The search described here concerns the share of P replaced by As at which the lattice parameter c of Al2GaP3 (Imm2) attains 5.6075 Å, allowing a deviation of 0.0030 Å. It relies on calculations with GFN1-xTB, run in tblite. The set of permitted settings comprises 0, 33.3, 66.7 and 100 % and nothing beyond these.

The starting point is 100 %, which gives 5.6346 Å.

The search began at the edge of the range of settings, where the computed value proved too high. All remaining candidates lie on a single side, and among them 33.3 % is examined next, with a result of 5.5978 Å.

The target is enclosed by the values obtained at 33.3 % and 100 %. A run at 66.7 %, situated between the two, produces 5.6128 Å.

The settings 33.3 % and 66.7 % are adjacent among those available, and the target of 5.6075 Å lies between their results, yet neither result falls within the tolerance. The closer of the two is 66.7 %, with 5.6128 Å. Linear interpolation between the two results places the target at about 55 %.